### Screening crystals that contain titanium for a target density

The aim here is to find which of 8 crystals that contain titanium has a density of 5.75 g/cm³ within 0.10 g/cm³, calculating the density with PBEsol in Quantum ESPRESSO 7.5 for one candidate at a time. Known values of the mean atomic mass for all candidates are collected in the following table.

| candidate | structure | mean atomic mass (u) |
|---|---|---|
| BaSrZrTiO6 | P4/n | 46 |
| ZrTi2VSi6Ge2 | C2 | 46 |
| TiTaC2 | I4_1/amd | 63 |
| TiNbN2 | Imma | 42 |
| YTiN2 | P4/mmm | 41 |
| HfTi2C2N | P-3m1 | 52 |
| ZrTiN2O | Cm | 37 |
| TiNbCN | I-4m2 | 42 |

Since earlier results for crystals that contain titanium mostly pair a higher mean atomic mass with a higher density, candidates were chosen with this in mind.

The first candidate is ZrTiN2O, whose density comes out as 5.62 g/cm³. To raise the value, the search moves to a higher mean atomic mass and takes YTiN2 (41 u), which gives 5.79 g/cm³. That matches 5.75 g/cm³ within the tolerance, so this crystal is the one being looked for.